# Looking through zirconium-doped crystals for a given change in volume per atom

Out of 10 zirconium-doped crystals, we look for one with a change in volume per atom of −0.91 %, within 0.09 %, and compute the change in volume per atom one candidate at a time with r2SCAN in VASP.

From earlier calculations we already have the distance to the site's neighbours of each candidate, and we put them in a table.

\begin{tabular}{lrrr}
\hline
candidate & crystal structure & defect & mean distance to neighbours (Å) \\
\hline
TaNbVC3 & P3m1 & Zr-doped, cell of 24 atoms & 2.2734 \\
TaNbC2 & P4/mmm & Zr-doped, cell of 32 atoms & 2.2707 \\
TaNbCo6 & Fm-3m & Zr-doped, cell of 32 atoms & 2.5889 \\
NbSiC2 & P3m1 & Zr-doped, cell of 32 atoms & 2.1632 \\
TaNbO5 & Immm & Zr-doped, cell of 28 atoms & 2.0865 \\
Hf2NbCN2 & P3m1 & Zr-doped, cell of 24 atoms & 2.2746 \\
Nb3Sb & Pm-3n & Zr-doped, cell of 32 atoms & 3.0944 \\
Au & fcc & Zr-doped, cell of 27 atoms & 2.9081 \\
Hf5N4 & R-3m & Zr-doped, cell of 36 atoms & 2.2972 \\
CaMg2 & P6\_3/mmc & Zr-doped, cell of 36 atoms & 3.5614 \\
\hline
\end{tabular}

For zirconium-doped crystals, earlier results tell us something useful: when the distance to the site's neighbours is larger, the change in volume per atom is mostly smaller. So we let the distance to the site's neighbours steer the search. Our first calculation, for Zr-doped NbSiC2, gives a change in volume per atom of 1.04 %. That lands too high. We choose Zr-doped Nb3Sb, which has a larger distance to the site's neighbours of 3.0944 Å, and get 0.76 %. The result is above the target, so we go for a larger distance to the site's neighbours. With Zr-doped CaMg2, at 3.5614 Å, we get −2.31 %. Here the search comes up empty. The rule and the data so far tell us to look for a distance to the site's neighbours between 3.0944 Å and 3.5614 Å. We go through the remaining candidates, and none of them lies there. Of all the results, the value for Zr-doped CaMg2, −2.31 %, comes nearest.